# Adjustment of biaxial strain in its plane toward a set band gap for GeSb2Te4 (single layer)

The band gap of GeSb2Te4 (single layer) was to be brought to 0.509 eV, within 0.020 eV, by choosing the biaxial strain in its plane. Each run used rSCAN in VASP 6.6.1. Runs were possible only at -2, -1, 0, +1 and +2 %.

A first calculation at +2 % returned 0.311 eV. Run 1, at the end of the range, fell short of the target. The search therefore continued on the one remaining side with +1 %, which gave 0.414 eV. A straight line through the last two runs reached the target at about +0.1 %. The nearest available setting, 0 %, gave 0.514 eV. The tolerance was met at this point, and the search for 0.509 eV was complete.